# Finding the biaxial strain in the (0001) plane that gives Al4SbAs3 (R3m) a target strain normal to the plane

I look for the biaxial strain in the (0001) plane at which the strain normal to the plane of Al4SbAs3 (R3m) comes to -0.5 %, within 0.1 %, using PBE in VASP 6.6.1. I could only run the calculations at -2, -1, +1 and +2 %.

At +2 %, the first result is -0.9 %.

The last result was too low. Since a crystal that is stretched in a plane usually gets thinner across it, the target lies toward +1 %, and that run gave -0.5 %.

With this, the search is done. The result is within the tolerance, and it took two runs.